This entry records a search among 14 crystals that contain bromine for an electronic permittivity of 4.603, within 0.100. I run r2SCAN in the unnamed code for one candidate at a time. Earlier calculations give the following band gap for the candidates:

```
candidate,band gap (eV)
AcBr3 (P6_3/m),4.62
Ac4AsPH4Br2 (C2/m),1.90
CsSnBr3 (Pnma),2.84
Cd3Br2Cl2F2 (Fmmm),2.95
Cd3Br4F2 (I4/mmm),2.55
MgSnPbBr6 (P312),2.24
Cs4Sn4Br5Cl7 (Pm),3.23
K4Br3Cl (Im-3m),4.96
Cs4Sn4BrCl11 (Pm),3.37
Cs2IBr (R-3m),4.46
Ag4BrCl3 (P-43m),1.61
Ag3IBr2 (P-3m1),1.22
Cs2BrF (R-3m),4.97
Cd2BrCl3 (P-6m2),1.62
```

In earlier results for crystals that contain bromine, the band gap and the electronic permittivity mostly move in opposite directions, with a larger band gap usually meaning a lower electronic permittivity. This guides my choice.

For K4Br3Cl, the first candidate, I get 2.668.

Too low, so I move to a smaller band gap and pick CsSnBr3 (2.84 eV). The result is 3.809.

Going by a straight line through the last two results, the target lies near a band gap of 1.36 eV. The closest remaining candidate is Ag3IBr2, at 1.22 eV, which gives 5.688.

Drawing a straight line through the two most recent results, the target corresponds to a band gap of roughly 2.16 eV. Of the candidates left, MgSnPbBr6 (2.24 eV) is nearest, and its result is 4.623.

MgSnPbBr6 meets the target with 4.623, after four runs.